# Setting the volume per atom of BN (P6_3/mmc) by adjusting the pressure

The volume per atom of BN (P6_3/mmc) should come to 8.1 Å³, within 0.1 Å³. Runs with r2SCAN+rVV10 in VASP 6.6.1 search for the pressure that gives it. The only available settings are 0, 2, 4 and 8 GPa.

The search starts at 8 GPa, which gives 7.8 Å³.

The value so far is too low. Since pressure lowers the volume per atom, the next run uses 4 GPa, which gives 8.1 Å³.

The result is within tolerance, which ends the search after two runs.